## Choosing the share of La replaced by Li for a target mean nearest-neighbour distance in La3Si2 (P4/mbm)

We want to know at what share of La replaced by Li the mean nearest-neighbour distance of La3Si2 (P4/mbm) comes to 2.7780 Å, give or take 0.0200 Å. To find out, we run MACE-MPA-0 in MACE 0.3.16. The settings we are able to run are 0, 16.7, 83.3 and 100 %, and no others.

At 100 %, our first calculation gives 2.5267 Å. The first run used the setting at one end of the range, and its result was too low. That leaves only the settings on one side, so the next run uses 83.3 %, which gives 2.6021 Å.

A linear estimate from the last two runs points to about 44 %. We take 16.7 %, the closest available setting, and get 2.7780 Å. The result lies within the tolerance, which completes the search.